Shear strain ε_xy required for a target minimum direct gap in SrTe (rock salt)

Calculations with PBE, carried out in the unnamed plane-wave code, were used to determine the shear strain ε_xy at which the minimum direct gap of SrTe (rock salt) equals 2.40 eV within 0.01 eV. Results exist for the settings 0, +0.29, +0.57, +0.86, +1.14, +1.43, +1.71 and +2 % only. Intermediate settings were not computed.

The run at 0 %, the first of the series, gives 2.50 eV. The search began at the end of the range of settings. That result exceeded the target, which leaves settings in only one direction. Accordingly, +0.29 % followed, with a result of 2.48 eV.

On a straight line through the last two results, the target lies at approximately +1.45 %. At +1.43 %, the closest available setting, the value is 2.40 eV. As the result falls within the tolerance, the search is complete.